**Tuning the mean nearest-neighbour distance of CaF2 (fluorite) by share of F replaced by Cl**

My aim in this section is to find the share of F replaced by Cl at which CaF2 (fluorite) attains a mean nearest-neighbour distance of 2.366 Å, to within 0.008 Å. The calculations were done with PBEsol, using VASP. Calculations are available only at the following settings: 0, 12.5, 62.5, 75 and 100 %.

I started the search at 12.5 %, where the value comes out as 2.390 Å. That is too high, but from one point alone I cannot tell which direction lowers it. I therefore tried 75 % and obtained 2.776 Å. I reversed course and ran at 0 %, on the other side, because the previous step had gone the wrong way. The result there is 2.350 Å. Between 0 % and 12.5 %, which are adjacent among the available settings, the result passes through 2.366 Å, but neither setting gives a value within the tolerance. I therefore report 0 % as the closest, with 2.350 Å. Linear interpolation places the target at about 5 %.